The question is at which strain along [1-100] under uniaxial stress the transverse strain of GaSe (R3m) reaches -0.26 %. A tolerance of 0.06 % is allowed. Calculations with HSE06+D3 in VASP 6.6.1 answer it. We can run the calculation at -2, -1, +1 and +2 %, and at no other setting.

The search begins at +2 %. This gives -0.77 %. The value so far is too low. We know that a crystal that is stretched in one direction usually shrinks across it. The next setting is therefore -1 %. It gives 0.01 %. A straight line through the last two runs reaches the target at about 0.0 %. The nearest available setting is +1 %. It gives -0.28 %. This matches the target of -0.26 % within the tolerance. The search ends after three runs.

Below is the complete list of runs, in the order in which they were done.

| strain (%) | transverse strain (%) |
|---|---|
| 2 | -0.77 |
| -1 | 0.01 |
| 1 | -0.28 |